## The band gap of Tl3SbS4 (I-43m) as a function of share of Tl replaced by In

The study seeks the share of Tl replaced by In at which Tl3SbS4 (I-43m) has a band gap of 0.71 eV, within 0.02 eV. We run PBE in VASP 6.6.1 to find it. Runs are available at 0, 33.3, 66.7 and 100 % and at no other setting.

At 0 %, the first calculation yields 1.44 eV. The opening run at the edge of the range returns a value above the target. That leaves settings on one side only, and 33.3 % comes next, with a result of 0.92 eV. The value moves toward the target without reaching it, so the next run goes further, to 100 %, and yields 0.64 eV. With the target between the values at 33.3 % and 100 %, we try 66.7 %, between the two, and get 0.70 eV. This meets the target: at 66.7 %, the value is 0.70 eV, after four runs in total. Exactly 0.71 eV would follow, by interpolation between the runs, at about 65.2 %.